Among 15 crystals that contain oxygen, one with a maximum zone-centre phonon frequency without LO shift of 729.5 cm⁻¹ is wanted. Results within 10.0 cm⁻¹ count as a match. The maximum zone-centre phonon frequency without LO shift comes from MACE-MPA-0+D3(BJ) calculations in MACE 0.3.16, done for one candidate after another.

The table below lists the mean nearest-neighbour distance of each candidate. These values come from earlier calculations.

\begin{tabular}{lr}
\hline
candidate & mean nearest-neighbour distance (Å) \\
\hline
CsLuS2O8 (C2/m) & 1.6828 \\
Sr3ZrHfO7 (I4mm) & 2.1958 \\
Sr3ZrTi2O9 (P-3m1) & 2.1266 \\
KScZr2O6 (Amm2) & 2.1056 \\
Ca2ZrTiO6 (P4/mmm) & 2.1169 \\
Ba2ZrTiO6 (P4/mmm) & 2.1941 \\
Ba2Ta2O7 (Fd-3m) & 2.1361 \\
LaLuO3 (P2\_1/m) & 2.2416 \\
Ba2GaIn3O8 (P3) & 2.0915 \\
GdScO3 (P3m1) & 2.1690 \\
Ca2TiSnO6 (Fm-3m) & 2.1134 \\
CaTaBiO6 (F-43m) & 2.0848 \\
Ce3SnO8 (C2/m) & 2.2701 \\
Sc4ZrHfO10 (Amm2) & 2.0474 \\
LaYAl2O6 (P4/mmm) & 2.0216 \\
\hline
\end{tabular}

We use a trend to guide the search. For crystals that contain oxygen, earlier results link a larger mean nearest-neighbour distance to a lower maximum zone-centre phonon frequency without LO shift in most cases.

The first candidate is Ce3SnO8. Its maximum zone-centre phonon frequency without LO shift comes out as 561.1 cm⁻¹.

This is too low. The next choice is Ba2Ta2O7, which has a smaller mean nearest-neighbour distance of 2.1361 Å. Its result is 735.0 cm⁻¹.

This crystal meets the target. No further candidates need to be checked.